We ask at which biaxial strain in the (10-10) plane the mean nearest-neighbour distance of ScAl2InO6 (R3) reaches 1.9288 Å, within 0.0010 Å, and answer with PBEsol calculations in VASP. We treat the settings as a discrete list: -2, -1, 0, +1 and +2 %. A run at any value outside this list is not possible.

A first calculation at 0 % gives 1.9247 Å.

So far the result is too low. We know that stretching a crystal usually moves its atoms apart. This points us to +1 %, and the run there gives 1.9287 Å.

This is within the tolerance, so the search stops here.